# The minimum direct gap of crystals of space group P6_3 and the search for a target value

Task: find which of 12 crystals of space group P6_3 has a minimum direct gap of 2.435 eV within 0.200 eV, calculating the minimum direct gap with r2SCAN in VASP for one candidate at a time.

From earlier calculations, the candidates have the following formation energies.

| candidate | formation energy (eV/atom) |
|---|---|
| CsNaBeF4 | -3.27 |
| NaBeAgF4 | -2.65 |
| RbNaBeF4 | -3.26 |
| La3AgSnS7 | -1.77 |
| KGaSiO4 | -2.58 |
| RbAlSiO4 | -3.07 |
| KNaBeF4 | -3.26 |
| KAlSiO4 | -3.07 |
| NaAlSiO4 | -2.99 |
| La3AgGeS7 | -1.78 |
| KScSiO4 | -3.12 |
| CsAlSiO4 | -3.06 |

Guide: for crystals of space group P6_3, earlier results show a smaller minimum direct gap mostly where the formation energy is higher.

The first candidate is NaBeAgF4, with a minimum direct gap of 3.031 eV.

To come down, the search turns to a higher formation energy: KGaSiO4 (formation energy -2.58 eV/atom) yields 4.733 eV.

The result for KGaSiO4 moved away from the target, against the rule of thumb, so formation energy is not all that counts. The search continues. To come down, the search turns to a higher formation energy: La3AgGeS7 (formation energy -1.78 eV/atom) yields 2.452 eV.

The answer is La3AgGeS7, at 2.452 eV, found in three runs.